The question addressed here is which pressure gives PdTe2 (CdI2 type) a lattice parameter c of 5.142 Å, to within 0.020 Å. Runs are carried out with r2SCAN in VASP. Runs may be carried out at 0, 2, 4, 6 and 8 GPa, and at no other settings.

Run one is made at 0 GPa and gives 5.252 Å.
The value so far is too high. Since pressure usually shortens the lattice parameters, the next setting lies on the side this indicates, and 4 GPa gives 5.048 Å.
On a linear estimate from the two most recent runs, the target lies near 2.2 GPa. A run at 2 GPa, the nearest available setting, gives 5.130 Å.
This falls within tolerance, so the search is complete after three runs.

The table below gives each of the runs described above, in the order in which they were completed.

```
pressure (GPa)  c (Å)
0               5.252
4               5.048
2               5.130
```